Among 9 crystals that contain calcium, we look for one with an effective hole mass within 0.080 mₑ of 0.463 mₑ. Calculations with PBE in Quantum ESPRESSO are run for one candidate at a time.

We begin from earlier calculations, which give the following band gap for the candidates.

| candidate | structure | band gap (eV) |
|---|---|---|
| CaSc2HfO6 | R3 | 4.5 |
| CaZrS3 | Pnma | 1.2 |
| Ca2WMoO8 | C2 | 3.2 |
| CaPbS2 | P4/mmm | 0.8 |
| CaMgTeSe | R3m | 1.9 |
| Ba2CaTi3O9 | Amm2 | 2.3 |
| Sr2CaHf2O7 | I4mm | 3.7 |
| Ca3Zr2O7 | I4/mmm | 3.1 |
| CaZnC2O6 | R-3 | 4.0 |

Earlier results for crystals that contain calcium show that those with a larger band gap mostly have a larger effective hole mass. This guides the choice. We begin with CaPbS2. Its effective hole mass comes out as 0.131 mₑ. Too low. A larger band gap should help, so the next candidate is CaZrS3, with a band gap of 1.2 eV. It gives 0.374 mₑ. The value falls short of the target, which points to a crystal with a larger band gap. CaMgTeSe has 1.9 eV, and its calculation gives 0.382 mₑ. To bring the value up, we pick a crystal whose band gap is larger: Ba2CaTi3O9, at 2.3 eV. The result is 1.336 mₑ. Across four runs, no crystal was found that meets the requirement. The reasoning is as follows: the rule and the results gathered so far point to a band gap between 1.9 eV and 2.3 eV, but none of the candidates still untried has a value in that window. The closest result was obtained for CaMgTeSe, namely 0.382 mₑ.